Using MACE with MACE-MPA-0, we change the pressure for Cs2Ge2I3Br3 (Pmmm) until its lattice parameter b lies within 0.01 Å of 5.78 Å. You can run the calculation at 0, 0.5, 1 and 1.5 GPa, but at no other setting.

The run at 0 GPa comes first and returns 5.87 Å. So far the result is too high, and pressure usually shortens the lattice parameters. The search therefore moves to 0.5 GPa and obtains 5.83 Å. From a straight line through the last two points, the target lies at about 1.12 GPa. At 1 GPa, the nearest available setting, the run gives 5.78 Å. That meets the target 5.78 Å within the tolerance. Search complete after three runs.